Selecting a crystal with a set density from crystals that contain tin

Goal: a density of 6.0 g/cm³, within 0.2 g/cm³, among 10 crystals that contain tin. One candidate per run, calculated with PET-OMAD-S in UPET 0.3.1.

Known mean atomic mass for all candidates:

```
candidate   structure  mean atomic mass (u)
Ge5Sn3          P-43m                  89.9
SiGe3Sn2N8         Cm                  42.5
Si7Sn            Pmm2                  39.4
HfTiNi2Sn2      P-4m2                  96.9
Si3Sn3N8           Pm                  39.5
Sn2SbCl         P-6m2                  98.7
MoSn2          P6_222                 111.1
SnPb3O8          Immm                  72.4
Cr3Sn           Pm-3n                  68.7
Sn2SeS3          R-3m                  68.8
```

For crystals that contain tin, the density is mostly higher where the mean atomic mass is higher, according to earlier results. The next candidate is chosen on this basis.

Run 1: SnPb3O8, giving 8.7 g/cm³. This is too high, so the next candidate has a lower mean atomic mass: Si7Sn, with 39.4 u. It gives 3.0 g/cm³. Next, with a higher mean atomic mass: Sn2SeS3 (68.8 u), giving 4.8 g/cm³. After three runs, the search stops with no crystal found. The results and the guiding rule place the required mean atomic mass between 68.8 u and 72.4 u. None of the remaining candidates lies there, and the nearest value obtained is 4.8 g/cm³, for Sn2SeS3.